This brief searches 9 crystals of space group Pm for one whose band gap is 1.618 eV, to within 0.060 eV. Each candidate is calculated in turn with vdW-DF-C09, using SIESTA. Structural relaxation was done beforehand, with r2SCAN.

Already available for all candidates is the mean atomic mass, shown in the table.

<table>
<tr><th>candidate</th><th>mean atomic mass (u)</th></tr>
<tr><td>MgCd3S4</td><td>61.2</td></tr>
<tr><td>In8Sb3As2P3</td><td>95.4</td></tr>
<tr><td>AlIn7Sb3As2P3</td><td>89.9</td></tr>
<tr><td>MgZn3S4</td><td>43.6</td></tr>
<tr><td>In3SbAsP</td><td>95.4</td></tr>
<tr><td>MgHg3S4</td><td>94.3</td></tr>
<tr><td>In4TeS3</td><td>85.4</td></tr>
<tr><td>Al8Sb3As2P3</td><td>51.5</td></tr>
<tr><td>ZrTiPd2Si4</td><td>58.0</td></tr>
</table>

Earlier results indicate that, for crystals of space group Pm, the band gap is mostly smaller where the mean atomic mass is higher. The choice of candidates follows this pattern.

First in line is MgHg3S4, with a calculated value of 0.427 eV.

Too low. A lower mean atomic mass should help, so MgCd3S4 (61.2 u) comes next and yields 1.598 eV.

With this result, the search has found its crystal after two runs.